**On the biaxial strain in the (0001) plane at which ScAl2GaN4 (P3m1) attains a set volume per atom**

The search concerns ScAl2GaN4 (P3m1): which biaxial strain in the (0001) plane gives a volume per atom of 11.71 Å³, within 0.02 Å³? It is carried out with PBEsol in VASP. No settings other than -1.5, -0.75, 0, +0.75 and +1.5 % are available for runs.

A first run at +1.5 % gives 11.81 Å³.

So far the result is too high. It is known that stretching a crystal usually gives it more volume. The next setting was therefore +0.75 %, which gave 11.71 Å³.

This result lies within the tolerance, so no further runs are needed. Total: two runs.